Effect of pressure on the Fermi velocity of Cd2AsCl (R-3m), with a target value in view

Using r2SCAN in VASP 6.6.1, I look for the pressure at which Cd2AsCl (R-3m) reaches a Fermi velocity of 5.2 ×10⁵ m/s, within 0.1 ×10⁵ m/s. The crystal structures were relaxed beforehand with PBE. The settings I can compute are limited to 0, 2, 4 and 6 GPa.

I start at 2 GPa and obtain 5.4 ×10⁵ m/s. Too high so far. I probe 6 GPa to see which way the value moves, and obtain 5.7 ×10⁵ m/s. A linear estimate from the two latest runs gives about -0.7 GPa. The closest setting I can use is 0 GPa. It gives 5.2 ×10⁵ m/s. This result lies within the tolerance of the target, and I stop after three runs.